Objective: the biaxial strain in the (100) plane at which WP2 (Cmc2_1) has a strain normal to the plane of −1.34 %, to within 0.10 %. Method: MACE-MPA-0 as implemented in MACE. Calculations are available only at the following settings: -2, -1, +1 and +2 %.

The first run, at +1 %, gives −0.69 %. It is known that a crystal that is stretched in a plane usually gets thinner across it. As the value so far is too high, the search moves to +2 %, which gives −1.37 %. This agrees with the target within the tolerance. The search ends after two runs.